Which of 11 crystals that contain indium has an effective electron mass of 0.326 mₑ, within 0.010 mₑ? To find out, the effective electron mass is calculated with PBEsol in VASP, one candidate at a time.

The table below gathers the band gap of each candidate, taken from earlier calculations.

| candidate | structure | band gap (eV) |
|---|---|---|
| Sc2In2BN5 | Cm | 0.7 |
| YSc2InN4 | Pmmm | 0.6 |
| ZnIn2Te4 | I-4 | 0.8 |
| AlGaIn2As3P | Cm | 0.5 |
| In6AsP5 | P-4m2 | 0.4 |
| HfIn2GeO7 | Cm | 2.5 |
| Al2In2As3P | Fmm2 | 0.9 |
| AlInSbP | Cm | 0.5 |
| TaInN2O | C2/m | 0.6 |
| InBiO3 | C2/m | 1.6 |
| LiInSnO4 | Pmc2_1 | 0.3 |

Earlier results for crystals that contain indium offer a useful guide: among them, a larger band gap mostly goes with a larger effective electron mass. That pattern shapes the choice of which candidate to try.

1. To start with, AlInSbP is calculated and gives 0.127 mₑ.
2. The result falls short, which calls for a crystal with a larger band gap. The choice falls on InBiO3, at 1.6 eV, and the calculation gives 0.291 mₑ.
3. The value lies below the target. A larger band gap is needed, and HfIn2GeO7, with 2.5 eV, gives 0.365 mₑ.

After three runs, the search ends without a match. Judging by the results gathered so far and the rule that steered the search, the crystal we are looking for should have its band gap somewhere between 1.6 eV and 2.5 eV, yet none of the candidates still untried falls in that window. The nearest result came from InBiO3, at 0.291 mₑ.